The question addressed here is the strain along [001] under uniaxial stress needed for the density of MoSiGe (Cmmm) to reach 7.78 g/cm³ within 0.01 g/cm³. It is answered by PET-MAD-S 1.6 calculations run in UPET. Calculations are available only at -2.4, -1.2, 0, +1.2 and +2.4 %.

The initial run is made at 0 % and gives 7.70 g/cm³.

So far the value is too low. It is known that stretching a crystal usually lowers its density. The next run accordingly used -1.2 % and obtained 7.78 g/cm³.

The result is close enough to 7.78 g/cm³ to lie within the tolerance, so the search stops here.